Target: a mean nearest-neighbour distance of 2.3239 Å for Zn2CdHgS4 (P3m1), within 0.0080 Å, set by share of Zn replaced by Be. Runs use r2SCAN in VASP. Settings other than 0, 33.3, 50, 83.3 and 100 % are not available.

A first run at 83.3 % yields 2.2695 Å. Since the result is too low and the direction is not yet known, a second run at 33.3 % follows, giving 2.3269 Å. The result is within the tolerance, so the search stops here, after two runs.